**Volume per atom of W3MoTe4Se4 (P3m1) as a function of biaxial strain in the (0001) plane**

Calculations with rev-vdW-DF2 in Quantum ESPRESSO 7.5 are used to find the biaxial strain in the (0001) plane at which W3MoTe4Se4 (P3m1) attains a volume per atom of 22.665 Å³, to within 0.050 Å³. Calculations are available only at the settings -3, -2, -1 and 0 %.

Starting at 0 %, the calculation returns 23.026 Å³.

Physical reasoning fixes the next step. The present value is too high, and stretching a crystal usually gives it more volume, so the search continues with −1 %, giving 22.678 Å³. With the result inside the tolerance, the search is complete after two runs.